Ionisation energy among films with (100) faces that contain oxygen

Problem: find one of 9 films with (100) faces that contain oxygen with an ionisation energy of 6.98 eV, allowing 0.08 eV. Calculations use HSE06@PBE in GPAW, one candidate at a time. The crystal structures were relaxed beforehand with PBEsol.

For each candidate, the band gap from earlier calculations is:

```
candidate       crystal structure                     film  band gap (eV)
RbNaLi2O2(100)             Pmn2_1                    5.2 Å            2.7
LaTaSi2O8(100)              I-4m2                   10.3 Å            4.9
Hf3Sn2O10(100)                  –   9 Å, Sn at the surface            1.9
Hf5Se2O8(100)                   –  12 Å, Se at the surface            1.3
LiSiNO(100)                Pca2_1                   10.4 Å            5.1
Hf2SeO3(100)                    –  10 Å, Se at the surface            1.7
LiInO2(100)              I4_1/amd                    6.5 Å            3.2
BAsO4(100)                    I-4                    4.5 Å            4.7
Mg4ZnO5(100)                    –  13 Å, Mg at the surface            1.8
```

In earlier results for films with (100) faces that contain oxygen, crystals with a larger band gap mostly have a higher ionisation energy. This rule, which applies to films with (100) faces that contain oxygen, directs the search.

We begin with RbNaLi2O2(100) and obtain 3.94 eV. The result falls short of the target. We therefore choose LiSiNO(100), whose band gap is larger (5.1 eV), and obtain 7.02 eV. This is the required crystal. The search took two runs.